**Picking out one of the crystals of space group Pm-3 that contain iridium by its shear modulus**

Among 8 crystals of space group Pm-3 that contain iridium, I'm looking for one whose shear modulus comes to 49 GPa, within 3 GPa. Method: PET-MAD-S 1.6 in UPET 0.3.1, one candidate per run.

The table lists the formation energy of each candidate, known from previous calculations.

| candidate | formation energy (eV/atom) |
|---|---|
| IrMo7 | 0.0009 |
| AlIrMo6 | −0.2232 |
| PtIrMo6 | −0.0916 |
| Ti6AuIr | −0.5194 |
| IrW7 | −0.0090 |
| Ta7Ir | −0.2407 |
| Nb6AuIr | −0.2821 |
| RhIrMo6 | −0.0544 |

Guide for the choice: in earlier results for crystals of space group Pm-3 that contain iridium, those with a higher formation energy mostly also have a higher shear modulus.

The first run is for RhIrMo6: 80 GPa. That's too high, so next is a crystal with a lower formation energy: Ta7Ir, at −0.2407 eV/atom. It gives 77 GPa. Too high. Going to a lower formation energy, I picked Ti6AuIr (−0.5194 eV/atom), which gives 50 GPa. That is the one. Finished after three runs.